**Search among crystals that contain nitrogen for a wanted formation energy**

The question was which of 14 crystals that contain nitrogen would give a formation energy of -0.51 eV/atom, with a tolerance of 0.06 eV/atom. Candidates were calculated one after the other with RPA@r2SCAN in VASP. Structural relaxation had been carried out earlier with r2SCAN+rVV10, and the relaxed structures were used as given.

The known mean atomic mass of each candidate is given below.

| candidate | mean atomic mass (u) |
|---|---|
| BN (wurtzite) | 12.4 |
| BN (P-6m2) | 12.4 |
| InBN2 (P-6m2) | 38.4 |
| AlBN2 (P-6m2) | 16.5 |
| B4P3N (Imm2) | 18.8 |
| BN (zinc blende) | 12.4 |
| BN (Fmm2) | 12.4 |
| B2PN (Amm2) | 16.7 |
| Ga2BN3 (Amm2) | 32.0 |
| B3PN2 (Cmcm) | 15.2 |
| Al2PN (Amm2) | 24.7 |
| GaBN2 (P-6m2) | 27.1 |
| BN (P6_3/mmc) | 12.4 |
| GaBN2 (Amm2) | 27.1 |

We used a trend seen in earlier results for crystals that contain nitrogen: a higher mean atomic mass mostly went with a higher formation energy.

1. B2PN was taken first, and its formation energy came out at -0.25 eV/atom.
2. That was too high, so a crystal with a lower mean atomic mass came next: BN (wurtzite), whose mean atomic mass was 12.4 u. It gave -1.29 eV/atom.
3. Drawing a straight line through the last two results gave a mean atomic mass of about 15.6 u for the target. We chose B3PN2, whose mean atomic mass of 15.2 u was nearest among those left, and obtained -0.61 eV/atom.
4. A straight line through the last two results put the target at a mean atomic mass of about 15.6 u. Of the candidates left, AlBN2 came nearest, at 16.5 u, and it gave -0.46 eV/atom.

That result matched -0.51 eV/atom within the tolerance, so the search stopped after four runs.